## Which of the crystals that contain copper reaches the wanted Fermi velocity

Among 9 crystals that contain copper, the one with a Fermi velocity of 6.8 ×10⁵ m/s, within 0.2 ×10⁵ m/s, was sought by calculating one candidate after another with rev-vdW-DF2 in Quantum ESPRESSO 7.5.

The candidates are listed below together with their mean atomic mass, known in advance.

```
candidate	structure	mean atomic mass (u)
ZnCuO2	P4mm	40
Cu2Au	CdI2 type	108
CuO	wurtzite	40
AlCuPBr	R3m	50
GaCuTeSe	I4mm	85
CuO	P4/nmm	40
AlCuTe2	Amm2	86
CuSnO2	P4mm	54
CuSe	P4/nmm	71
```

Earlier results for crystals that contain copper show that those with a higher mean atomic mass mostly have a higher Fermi velocity, and this guided the choice of candidates. The search begins with ZnCuO2, which gives a Fermi velocity of 5.4 ×10⁵ m/s. The value is too low, which points to a crystal with a higher mean atomic mass, and CuSnO2, whose mean atomic mass is 54 u, yields 4.1 ×10⁵ m/s. The value for CuSnO2 runs counter to the rule of thumb and moves away from the target, so the mean atomic mass alone does not settle the matter, and the search continues. As the result falls short of the target, GaCuTeSe, with a higher mean atomic mass of 85 u, is calculated next and gives 6.8 ×10⁵ m/s. That matches 6.8 ×10⁵ m/s within the tolerance, so this crystal is the one being looked for.